# Which of the crystals of space group I4/mmm has the wanted density

Goal: a density of 5.41 g/cm³, with a tolerance of 0.40 g/cm³. Candidates: 11 crystals of space group I4/mmm. Method: LDA in the unnamed code, one crystal per run.

Candidates with their known mean atomic mass:

| candidate | mean atomic mass (u) |
|---|---|
| Cu3O2 | 44.53 |
| ScCo2Si2 | 43.80 |
| SnBi3 | 186.41 |
| YOs2Si2 | 105.11 |
| ZnC2 | 29.80 |
| W | 183.84 |
| Ti2Ag | 67.87 |
| Hf | 178.49 |
| Ca | 40.08 |
| YRh2Si2 | 70.18 |
| LaNi2Ge2 | 80.31 |

Earlier results for crystals of space group I4/mmm show that a higher mean atomic mass mostly goes with a higher density. This guides the choice.

A first run on LaNi2Ge2 returns a density of 8.12 g/cm³. Above target, so ScCo2Si2 is chosen for its lower mean atomic mass of 43.80 u. It yields 5.64 g/cm³. The search ends here, after two runs. This crystal is the one sought.